## Screening crystals of space group P6/mmm that contain silicon for a target elastic constant C11

This search looks for a crystal with an elastic constant C11 of 319 GPa, within 9 GPa, among 15 crystals of space group P6/mmm that contain silicon. Each candidate is calculated separately with MACE-MPA-0 as implemented in MACE 0.3.16.

Values of formation energy for the candidates, as obtained in earlier calculations, are collected below.

<table>
<tr><th>candidate</th><th>formation energy (eV/atom)</th></tr>
<tr><td>YMn6Si2Ge2Sn2</td><td>-0.27</td></tr>
<tr><td>ZrFe6Si6</td><td>-0.48</td></tr>
<tr><td>CaZrNi6Si4</td><td>-0.62</td></tr>
<tr><td>YMn6Si4Ge2</td><td>-0.40</td></tr>
<tr><td>NbCo6Si6</td><td>-0.50</td></tr>
<tr><td>NdMn6Si6</td><td>-0.41</td></tr>
<tr><td>HfCo6Si6</td><td>-0.56</td></tr>
<tr><td>ZrNi6Si6</td><td>-0.58</td></tr>
<tr><td>MgCo6Si6</td><td>-0.42</td></tr>
<tr><td>GdAg3Si2</td><td>-0.08</td></tr>
<tr><td>YAg3Si2</td><td>-0.08</td></tr>
<tr><td>VCo6Si6</td><td>-0.46</td></tr>
<tr><td>ZrCo6Si6</td><td>-0.58</td></tr>
<tr><td>GdRu3Si2</td><td>-0.68</td></tr>
<tr><td>SrSi2</td><td>-0.32</td></tr>
</table>

The selection relies on a trend seen in earlier results for crystals of space group P6/mmm that contain silicon: a higher formation energy mostly accompanies a lower elastic constant C11. The first calculation, for NbCo6Si6, gives 360 GPa. The result is too high. The next candidate therefore has a higher formation energy: MgCo6Si6, at -0.42 eV/atom, which gives 288 GPa. A straight line through the last two results places the target at a formation energy of about -0.45 eV/atom. Of the remaining candidates, VCo6Si6 comes closest, at -0.46 eV/atom, and gives 322 GPa. With this result the target of 319 GPa is met within the tolerance, and the search among the crystals ends here.